The search seeks, among 13 crystals that contain aluminium, one with an elastic constant C11 of 175 GPa to within 9 GPa, calculating each candidate in turn with MACE-MPA-0 in MACE. Earlier calculations give the following formation energies for the candidates.

```
candidate                  formation energy (eV/atom)
AlCuAg (I4mm)                                  -0.104
Al4As3P (I-42m)                                -0.523
NbAlCO (P3m1)                                  -0.950
Al3Cu4 (R-3m)                                  -0.009
Al5GaP3N3 (P3m1)                               -0.757
Al2Pt (antifluorite)                           -0.900
Al2B2AsPN2 (P3m1)                              -0.645
ScAlO3 (cubic perovskite)                      -3.004
AlCoAg (P3m1)                                   0.069
GaAlN2 (P-4m2)                                 -0.989
Zr2NbAl3N6 (P3m1)                              -1.209
Zr10AlSnPb6 (P-31m)                            -0.348
Al4Ga4AsP3N4 (R3m)                             -0.424
```

In earlier results for crystals that contain aluminium, those with a higher formation energy mostly showed a lower elastic constant C11. Candidates are chosen with this in mind.

Starting with GaAlN2, the result is 353 GPa.

To lower the result, AlCoAg, with a higher formation energy of 0.069 eV/atom, is calculated next: 169 GPa.

The search ends here, as this crystal fulfils the requirement.